In this example we ask which of 11 films with (110) faces has an electron affinity of 3.70 eV, within 0.10 eV. The electron affinity is calculated for one candidate at a time, using r2SCAN in GPAW. Before we begin, it is helpful to see the band gap of each candidate. The values in the table come from earlier calculations.

| candidate | crystal structure | film | band gap (eV) |
|---|---|---|---|
| CaC2(110) | I4/mmm | 13.5 Å | 1.8 |
| Si3Sn(110) | C2/m | 11.6 Å, H-capped | 1.4 |
| TiRhAs(110) | – | 8 Å, As at the surface | 0.1 |
| BN(110) | zinc blende | 6.4 Å | 2.8 |
| HfO2(110) | I4_1/amd | 7.0 Å | 4.0 |
| ZrSnS4(110) | Imma | 5.1 Å | 1.6 |
| SrMgSe2(110) | P4/mmm | 11.8 Å | 1.8 |
| LiCl(110) | rock salt | 7.2 Å | 5.9 |
| ZnS(110) | zinc blende | 7.7 Å | 3.0 |
| CsCl(110) | CsCl type | 11.2 Å | 5.2 |
| TiRuTe(110) | half-Heusler | 8.6 Å | 0.4 |

Earlier results for films with (110) faces show that those with a larger band gap mostly have a smaller electron affinity. We use this trend to guide our choice.

To begin with, we calculate SrMgSe2(110) and find an electron affinity of 2.93 eV. We are below the target, so we look for a smaller band gap. The choice falls on TiRuTe(110), with 0.4 eV, which gives 3.69 eV. This crystal therefore meets the target of 3.70 eV, and the search is complete. It took two runs.